To determine at which share of La replaced by Y the mean nearest-neighbour distance of LaN (rock salt) comes to 2.632 Å (within 0.009 Å), we performed a series of r2SCAN calculations with VASP. Runs can be carried out only at 0, 25, 50, 75 and 100 %, with no intermediate settings.

The search starts at 0 % with a result of 2.650 Å. With the first run placed at one end of the range of settings and its result too high, all remaining candidates lie on a single side. Among them, 25 % comes next, and it gives 2.606 Å. Between the neighbouring settings 0 % and 25 %, the result passes through the target of 2.632 Å, yet neither of them lies within the tolerance. The setting 0 % comes closest, giving 2.650 Å, and a straight line between the two results reaches the target at about 10 %.